Sought: the biaxial strain in the (0001) plane at which the band gap of GaAlN2 (P3m1) reaches 3.099 eV, within 0.004 eV. This is answered by calculations with r2SCAN in VASP 6.6.1. Only the settings -1.6, -0.8, 0, +0.8 and +1.6 % can be used for runs.

At 0 %, the first result is 3.066 eV. This is too low. With one run, the direction is not yet known, so a second run is made at −0.8 %, giving 3.087 eV. The last two runs, joined by a straight line, point to about −1.26 %. At −1.6 %, the nearest available, 3.097 eV is obtained. The target is reached within the tolerance, and the search is stopped.